The question addressed here is which of 11 films with (10-10) faces reaches an ionisation energy of 4.65 eV, allowing a deviation of 0.10 eV. Candidates were calculated singly with PBEsol in GPAW.

Values of the band gap from earlier calculations are available for all candidates and are shown in the table.

| candidate | crystal structure | film | band gap (eV) |
|---|---|---|---|
| ZrHfC2(10-10) | R-3m | 3.8 Å | 0.38 |
| GeC(10-10) | wurtzite | 11.2 Å, H-capped | 2.51 |
| MgSn2Br6(10-10) | P-31m | 6.2 Å | 2.31 |
| Si(10-10) | P6_3/mmc | 6.6 Å, H-capped | 0.96 |
| Ba3Cl5F(10-10) | – | 14 Å, F at the surface | 4.79 |
| SiSn(10-10) | P-3m1 | 11.0 Å, H-capped | 0.67 |
| Ge3Sn(10-10) | P-3m1 | 7.2 Å, H-capped | 0.60 |
| KTlCl2(10-10) | P-3m1 | 15.0 Å | 3.58 |
| K2HgAs(10-10) | P6_3/mmc | 9.0 Å | 0.18 |
| CuI(10-10) | wurtzite | 10.9 Å | 1.51 |
| CdPbS2(10-10) | R-3m | 5.8 Å | 1.06 |

In earlier results for films with (10-10) faces, crystals with a larger band gap have mostly shown a higher ionisation energy. This observation is used to choose among the candidates. The search begins with CdPbS2(10-10), which gives 5.08 eV. The next candidate is Ge3Sn(10-10), selected for its smaller band gap of 0.60 eV, since the previous value was too high. Its result is 4.42 eV. Linear estimate from the last two points: target at a band gap of about 0.76 eV. Closest remaining candidate: SiSn(10-10), at 0.67 eV. Result: 4.46 eV. The value lies below the target. Si(10-10), whose band gap is larger at 0.96 eV, is therefore calculated next and gives 4.65 eV. This crystal meets the target within the tolerance and is the one sought.